The density of BaNaNbBiO6 (F-43m) should reach 6.70 g/cm³ within 0.03 g/cm³. The pressure is varied to find the point. Method: r2SCAN, program: VASP. Calculations can be done for 0, 4, 8, 12 and 16 GPa and for no other settings.

Starting point: 8 GPa. Result: 6.65 g/cm³. The value so far is too low. It is known that pressure raises the density. So the next setting is 12 GPa. It gives 6.79 g/cm³. The search ends without a match. Settings 8 GPa and 12 GPa bracket the target of 6.70 g/cm³. Neither is close enough. 8 GPa comes closest, with 6.65 g/cm³. Interpolating between the two gives about 9.4 GPa.